This section describes a search over 11 films with (11-20) faces. The target is a surface energy of 0.290 J/m², with a tolerance of 0.040 J/m², and each surface energy is computed with PBEsol in VASP, one candidate at a time. For each candidate, the mean nearest-neighbour distance from earlier calculations is listed here.

```
candidate           crystal structure    film  mean nearest-neighbour distance (Å)
LiMoC2(11-20)                    R-3m   9.2 Å                                2.001
GaCuO2(11-20)                P6_3/mmc   5.9 Å                                1.848
GeSn2Te2Se(11-20)                P3m1   8.5 Å                                2.775
CrSb(11-20)                 NiAs type   3.9 Å                                2.664
CoAgO2(11-20)                    R-3m   4.3 Å                                1.879
MgCdSeS(11-20)                    R3m   6.2 Å                                2.459
Cd2PCl(11-20)                    P3m1   8.6 Å                                2.490
MnFeTe2(11-20)                  P-3m1   4.1 Å                                2.590
Al2In3Sb4As(11-20)                R3m   8.9 Å                                2.669
Mg3TeSeS(11-20)                  P3m1  10.6 Å                                2.508
Li2NbBiO6(11-20)                  R-3   5.2 Å                                1.940
```

In films with (11-20) faces, as earlier results show, the surface energy mostly decreases as the mean nearest-neighbour distance becomes larger. This served as our guide in the search.

First we calculate LiMoC2(11-20) and obtain 1.293 J/m².

Since the value is too high, the next choice is GeSn2Te2Se(11-20), with a larger mean nearest-neighbour distance of 2.775 Å. Its result is 0.317 J/m².

That matches the target of 0.290 J/m², and the search stops after two runs.